For ZrHfBr3Cl3 (P31m), we seek the pressure at which the lattice parameter c comes to 6.008 Å within 0.003 Å, using PBE+D3(BJ) calculations in VASP 6.6.1. Calculations are available only at 0, 0.5, 1, 1.5 and 2 GPa, so the answer must be chosen from these settings.

Starting at 0 GPa gives 6.070 Å.

The value so far is too high. Since pressure usually shortens the lattice parameters, the next run uses 1 GPa, which gives 6.032 Å.

From a linear estimate based on the last two runs, the target should lie near 1.63 GPa. The run at 1.5 GPa, the nearest available setting, gives 6.015 Å.

As the previous step helped but did not suffice, the setting is moved on to 2 GPa. The result is 5.999 Å.

Neither 1.5 GPa nor 2 GPa reaches 6.008 Å within the tolerance, although their results enclose it and the two settings are neighbours. The better of them is 1.5 GPa, giving 6.015 Å. A straight line between their results meets the target at about 1.72 GPa.